# A search for heat capacity at 300 K among crystals with the antifluorite structure

Which of 14 crystals with the antifluorite structure has a heat capacity at 300 K of 15.11 J/(K·mol of atoms), within 0.30 J/(K·mol of atoms)? The heat capacity at 300 K is calculated with PET-OMAD-S in UPET, one candidate at a time. Here is the volume per atom for each candidate, taken from earlier calculations.

\begin{tabular}{lr}
\hline
candidate & volume per atom (Å³) \\
\hline
Li2O & 8.0 \\
K2Se & 36.8 \\
Mg2Sn & 25.5 \\
Ru2P & 13.7 \\
Mg2Ge & 21.4 \\
Al2Cu & 15.7 \\
Al2Pt & 17.1 \\
Rb2S & 37.6 \\
Ca2Ge & 30.0 \\
Li2Se & 17.5 \\
Rb2Te & 49.9 \\
Ca2Pb & 35.5 \\
K2O & 21.2 \\
Be2B & 7.9 \\
\hline
\end{tabular}

Previous results for crystals with the antifluorite structure point to a simple pattern. Where the volume per atom is larger, the heat capacity at 300 K is mostly higher as well, and the search follows that. We start with Ru2P. Its heat capacity at 300 K comes out at 22.51 J/(K·mol of atoms). The result is above the target. Moving to a smaller volume per atom, we try Be2B (7.9 Å³), which gives 15.25 J/(K·mol of atoms). After two runs, the answer is Be2B, whose result of 15.25 J/(K·mol of atoms) meets the target of 15.11 J/(K·mol of atoms).